Using SIESTA with LDA, we calculate the volume per atom of one candidate at a time until one of the 13 crystals that contain magnesium comes within 0.900 Å³ of 28.871 Å³. Here are the candidates together with their known mean atomic mass.

\begin{tabular}{lr}
\hline
candidate & mean atomic mass (u) \\
\hline
MgAl2H8 (P-3m1) & 8 \\
MgHg2PbTe4 (R3m) & 143 \\
Mg2SnPI3 (P4/mmm) & 83 \\
MgCdTe2 (I-42d) & 98 \\
Mg2CdWO6 (Imm2) & 44 \\
MgSnO3 (cubic perovskite) & 38 \\
Mg3ZnO4 (P4/mmm) & 25 \\
MgCd3Se2S2 (Amm2) & 73 \\
MgZn6CdO8 (Cm) & 41 \\
MgZnAl4S8 (F-43m) & 32 \\
MgC2 (rutile) & 16 \\
Mg2SiGeN4 (P2\_1) & 26 \\
MgZr4ZnO10 (Amm2) & 38 \\
\hline
\end{tabular}

Earlier results for crystals that contain magnesium suggest a trend: a higher mean atomic mass usually comes with a larger volume per atom. The choice of candidates follows this trend.

1. We start with MgZn6CdO8. Its volume per atom is 11.964 Å³.
2. The result is below the target, so the next candidate should have a higher mean atomic mass. We take MgCdTe2, whose mean atomic mass is 98 u, and get 32.436 Å³.
3. A straight line through the last two results puts the target at a mean atomic mass of about 88 u. Of the candidates left, Mg2SnPI3 comes nearest, with 83 u, and it gives 28.750 Å³.

This crystal meets the target of 28.871 Å³ within the tolerance, so it is the one we were looking for. The search took three runs.